The task is to find, among 10 crystals of space group C2 that contain nitrogen, a crystal whose maximum zone-centre phonon frequency without LO shift is 657.7 cm⁻¹ within 9.0 cm⁻¹. Calculations with PET-OMAD-S in UPET treat one candidate after another. Earlier calculations give the mean nearest-neighbour distance of each candidate:

```
candidate   mean nearest-neighbour distance (Å)
ScInN2                                     2.24
YScN2                                      2.27
Si2GeSn3N8                                 1.81
NbW2CN2                                    2.18
Sc4AlGaN6                                  2.15
Sc6AlGaN8                                  2.17
Ta2Nb2AsN3                                 2.25
ZrTiNb4N6                                  2.14
YSc4AlN6                                   2.19
Ge3Sn3N8                                   1.89
```

For crystals of space group C2 that contain nitrogen, previous calculations show a trend: as the mean nearest-neighbour distance rises, the maximum zone-centre phonon frequency without LO shift mostly falls. A larger mean nearest-neighbour distance therefore suggests a lower maximum zone-centre phonon frequency without LO shift.

1. The calculation for YScN2, the first candidate, gives 616.4 cm⁻¹.
2. To raise the result, we choose YSc4AlN6, whose mean nearest-neighbour distance of 2.19 Å is smaller. The calculation gives 661.9 cm⁻¹.

The search stops here, since this crystal meets the requirement. It took two runs.